## Which of the crystals of space group P-3m1 that contain oxygen has the desired minimum direct gap

Among 9 crystals of space group P-3m1 that contain oxygen, the task is to identify a crystal whose minimum direct gap equals 1.0 eV within 0.1 eV. Each candidate in turn is calculated with PBEsol in ABINIT 10.8.3.

The formation energy of each candidate, known from earlier calculations, is listed in the table below.

| candidate | formation energy (eV/atom) |
|---|---|
| BaSr2Ti3O9 | -3.25 |
| K3Cr2AgO8 | -1.82 |
| Hf2SnO6 | -2.86 |
| GaAu2BiO4 | -0.79 |
| ScInCu2O4 | -1.77 |
| CsMo2BO8 | -1.87 |
| K3NaCr2O8 | -2.05 |
| CsAlMo2O8 | -2.32 |
| Ga2InBiO6 | -1.61 |

Earlier results for crystals of space group P-3m1 that contain oxygen indicate that a higher formation energy mostly goes together with a smaller minimum direct gap. The choice of candidates was based on this. As a starting point, CsMo2BO8 is calculated, giving a minimum direct gap of 3.5 eV. As this is above the target, the next candidate is GaAu2BiO4, whose formation energy of -0.79 eV/atom is higher. Its calculation yields 1.0 eV. The result agrees with the target of 1.0 eV within the tolerance, and the search among the crystals ends here.